# Finding the biaxial strain in the (001) plane that gives Cd3Hg2Te3S2 (Cm) a chosen band gap

This part searches for a value of the biaxial strain in the (001) plane that brings the band gap of Cd3Hg2Te3S2 (Cm) to 0.215 eV. Results within 0.010 eV count as a match. The method is r2SCAN, and the program is the unnamed code. A relaxation with LDA was done first. The calculations here use the resulting structures. The calculations can only be done at -3, -1.5, 0, +1.5 and +3 %.

The search begins at 0 %. Here the result is 0.284 eV. The result is above the target. With only one run, the direction is not yet known. A second run at +1.5 % gives 0.337 eV.

Following a straight line through the last two points, the target lies near -2.0 %. The next run is therefore at -1.5 %. It gives 0.222 eV. This is within the tolerance. The search is complete.